Finding the biaxial strain in the (010) plane that gives W3MoSe8 (Imm2) a chosen minimum direct gap

Here we search for the biaxial strain in the (010) plane that gives W3MoSe8 (Imm2) a minimum direct gap of 1.11 eV, to within 0.01 eV. The calculations are done with TPSS, using VASP 6.6.1. The crystal structures used here were relaxed beforehand with a different method, PBE+D3(BJ). We cannot choose any setting we like here. The only ones we can run are -2.25, -1.5, -0.75 and 0 %.

To start, we run the calculation at 0 %. It gives 1.21 eV. A value that is too high at an extreme setting narrows the search a good deal: only the settings on one side are left. Following this, we move on to −0.75 %. The calculation gives 1.16 eV. The last two runs define a straight line, and that line reaches the target near −1.50 %. The closest setting on offer is −1.5 %. It gives 1.11 eV. We have reached 1.11 eV within the tolerance, and the search ends here.